At which pressure does the shear modulus of TiSi2 (Fddd) come to 108 GPa, within 1 GPa? Calculations with PET-OMAD-S, run in UPET 0.3.1, are used to answer this. Runs can be performed at the following settings only: 0, 4, 8 and 12 GPa.

A first run at 0 GPa gives 102 GPa. An extreme setting was used first and produced a result below the target. Only one side of the range is left to search. 8 GPa gave 115 GPa. A straight line through the two latest results meets the target at about 3.7 GPa. The setting 4 GPa is taken as nearest and gives 108 GPa. With this, the target of 108 GPa is matched within the tolerance. The search ends here.